## Biaxial strain in the (111) plane required for a target minimum direct gap in AlAs (zinc blende)

For AlAs (zinc blende), the biaxial strain in the (111) plane giving a minimum direct gap of 1.705 eV, within 0.020 eV, was sought. The runs used PBEsol in VASP. Runs were available for -1, 0, +1 and +2 %, and only for these.

A first run was made at -1 %. It gave 1.950 eV.

The value from the first run was too high. That run had used an extreme setting, so all remaining settings lay on one side of it, and +1 % came next, giving 1.692 eV. Since this met the target within the tolerance, the search was complete after two runs.